The aim is to find the shear strain between [11-20] and [1-100] that brings the mean nearest-neighbour distance of BN (wurtzite) to 1.557 Å within 0.001 Å, using r2SCAN calculations performed in the unnamed plane-wave code. The available runs are restricted to the settings 0, +0.75, +1.5 and +2.25 %.

A first calculation at 0 % gives 1.561 Å.
Because the initial run was made at the extreme setting and its value was too high, the search could continue in one direction only. At +1.5 % the value is 1.553 Å.
From the last two runs, a linear estimate puts the target at approximately +0.75 %. The next run is therefore at +0.75 %, the nearest setting available, and gives 1.557 Å.
The value is within the tolerance of the target, so the search stops here, after three runs in total.

For reference, the complete sequence of runs is tabulated below.

<table>
<tr><th>strain (%)</th><th>mean nearest-neighbour distance (Å)</th></tr>
<tr><td>0</td><td>1.561</td></tr>
<tr><td>1.5</td><td>1.553</td></tr>
<tr><td>0.75</td><td>1.557</td></tr>
</table>